# Setting the share of Ga replaced by In to reach a target band gap in Al4Ga3As6P (Cm)

We sought the share of Ga replaced by In at which the band gap of Al4Ga3As6P (Cm) reaches 1.41 eV, within 0.03 eV. The band gap was calculated with HSE06@PBE in GPAW. We took the structures from earlier relaxations with PBE. Only 0, 33.3, 66.7 and 100 % are available as settings for the runs.

At 66.7 %, the result is 1.58 eV. This is too high. To find the direction, we made a second run at 100 %, which gives 1.42 eV. The result is close enough to 1.41 eV, so no further runs were needed.